The biaxial strain in the (0001) plane at which the strain normal to the plane of Co3NiSi4 (R3) reaches -2.0 %, within 0.2 %, was determined by calculations with PET-OMat-S in UPET. The answer has to be looked for among -3, -1.5, +1.5 and +3 %, since runs are possible at these settings only.

First, a run at -3 % was made, giving 2.8 %. Because the result so far was too high and a crystal that is stretched in a plane usually gets thinner across it, -1.5 % was chosen next. It gave 1.3 %. From a straight line through the last two runs, the target is expected at about +1.8 %. The closest available setting is +1.5 %, and it gave -1.1 %. By a linear estimate through the last two runs, about +2.6 % would be needed. At +3 %, the nearest setting available, -2.1 % was obtained. With this result the target of -2.0 % is reached within the tolerance, and the search was ended after four runs.